Which of 10 films that contain carbon has a work function of 3.93 eV, within 0.06 eV? We answer this one candidate at a time. Each calculation uses PBE in the unnamed plane-wave code.

The table gives the mean nearest-neighbour distance for each candidate. These values come from earlier calculations.

```
candidate         crystal structure                    film  mean nearest-neighbour distance (Å)
Ti2Mo2CN(100)                 I-4m2                   6.4 Å                               2.0166
Zr2NbMoC4(010)                 C2/m                   4.8 Å                               2.1620
Ta3CN2(010)                    Amm2                  13.8 Å                               2.0689
Ga2CO(11-20)                   P3m1                  10.0 Å                               1.9464
Zr2SnC(11-20)              P6_3/mmc                   5.1 Å                               2.4009
ZrHf3CN3(11-20)                 R3m                   8.1 Å                               2.1859
WSi3C4(11-20)                  P3m1                   7.8 Å                               1.8598
Hf2CN(010)                     C2/m                   6.5 Å                               2.1458
Zr3RuW2Si2C(010)                  –  12 Å, C at the surface                               2.4080
Ta3V2MoC6(11-20)                  –  9 Å, Mo at the surface                               2.1101
```

The choice rests on earlier results for films that contain carbon. There, a larger mean nearest-neighbour distance mostly comes with a smaller work function.

We start with Zr2SnC(11-20). The result is 3.29 eV. The value falls short of the target. We pick a smaller mean nearest-neighbour distance. Zr2NbMoC4(010) has 2.1620 Å and yields 3.69 eV. A straight line through the last two results puts the target at a mean nearest-neighbour distance of about 2.0187 Å. Among those left, Ti2Mo2CN(100) comes nearest, at 2.0166 Å. It gives 3.96 eV. The result meets 3.93 eV. So this crystal is the answer.